A crystal with a band gap of 1.99 eV within 0.10 eV is sought among 11 crystals that contain cadmium. The calculations, performed one candidate at a time, employ HSE06 in VASP 6.6.1. Prior to these calculations, all structures had been relaxed using PBEsol.

The table below lists the previously known mean atomic mass of each candidate.

| candidate | structure | mean atomic mass (u) |
|---|---|---|
| CdS | P6_3mc | 72.23 |
| Cd5TeSe4 | I-4m2 | 100.55 |
| MgCdHg2Te4 | Pm | 131.04 |
| Cd4TeSe2S | P3m1 | 95.91 |
| ZnBe2CdTe4 | Cm | 88.28 |
| CdSnTeSe | P4mm | 109.42 |
| TiCdSb2 | R3m | 100.95 |
| MgCd2Se2S | Cmc2_1 | 73.19 |
| Cd8Te4Se3S | P3m1 | 104.92 |
| Zn3Cd3TeSe3S2 | Cm | 80.17 |
| KCdSb | P4/nmm | 91.09 |

As earlier results for crystals that contain cadmium show, candidates whose mean atomic mass is higher usually have a band gap that is smaller. The search is steered by this trend.

The initial candidate, TiCdSb2, returns a band gap of 0.00 eV. This result is too low, so a crystal with a lower mean atomic mass is chosen next: CdS, with a mean atomic mass of 72.23 u. It gives 2.24 eV. A straight line through the last two results places the target at a mean atomic mass of about 75.44 u. Among the remaining candidates, MgCd2Se2S (73.19 u) comes closest and gives 2.51 eV. Contrary to the rule of thumb, MgCd2Se2S moved the result away from the target. Evidently the mean atomic mass does not account for everything, and the search goes on. With the result too high, Zn3Cd3TeSe3S2 is selected for its higher mean atomic mass (80.17 u). Its calculated value is 1.93 eV. This crystal is therefore the one sought, and the search ends after four runs.